Calculations with r2SCAN in VASP 6.6.1, done one candidate at a time, were used to find which of 10 crystals that contain hafnium has a formation energy of -3.904 eV/atom, within 0.090 eV/atom.

Earlier calculations give the following mean nearest-neighbour distances for the candidates:

```
candidate            mean nearest-neighbour distance (Å)
Zr3HfN4 (Cmmm)                                     2.264
Hf2Nb2CN3 (R-3m)                                   2.232
Hf3N4 (Fd-3m)                                      2.106
HfNiPd2Si4 (Pm)                                    2.450
Cs2HfCl6 (Fm-3m)                                   2.729
Hf5NbC3 (P31m)                                     2.242
ZrHfRu4Si4 (P4/mmm)                                2.486
Sr3HfMn2O9 (P4/mmm)                                2.079
ZrHfSnO6 (P3m1)                                    2.185
Sc4ZrHfO10 (Amm2)                                  2.043
```

Earlier results for crystals that contain hafnium show that those with a larger mean nearest-neighbour distance mostly have a higher formation energy. That guides the choice here. The first run, for Hf3N4, gives -1.966 eV/atom. That is above target. Next is Sc4ZrHfO10, with a smaller mean nearest-neighbour distance of 2.043 Å. Result: -3.864 eV/atom. That is close enough to -3.904 eV/atom to be within the tolerance, so this crystal is the one sought.